At which thickness of a film with (110) faces does the density of states near the Fermi level of GaCo (CsCl type) reach 0.668 states/eV per atom, to within 0.020 states/eV per atom? Calculations with PBE in CP2K are used to find out. A run may be requested at 6.1, 8.1, 10.2 and 12.2 Å, but not at any other setting.

At 8.1 Å, the starting point, the result is 0.797 states/eV per atom.
The result exceeds the target, but it does not tell us which way to go. A second run at 10.2 Å gives 0.664 states/eV per atom.
This is within the tolerance of the target, and the search is complete.